Finding the pressure that gives MgH2 (rutile) a wanted mean nearest-neighbour distance

Using PBEsol in Quantum ESPRESSO, the mean nearest-neighbour distance of MgH2 (rutile) is calculated at several values of the pressure until it comes to 1.90 Å, within 0.01 Å. Possible runs are restricted to the settings 0, 2.5, 5 and 7.5 GPa.

Starting at 0 GPa, the value comes out as 1.93 Å.

The value so far is too high. Since pressure usually brings the atoms closer together, the next setting should lie on the side that corrects this, so the next run uses 5 GPa. It gives 1.86 Å.

A straight line through the last two runs reaches the target at about 2.1 GPa. The nearest available setting is 2.5 GPa, which gives 1.89 Å.

This is within the tolerance, so the search stops here.

The table below lists all runs described above, in the order in which they were made.

```
pressure (GPa)  mean nearest-neighbour distance (Å)
0                                              1.93
5                                              1.86
2.5                                            1.89
```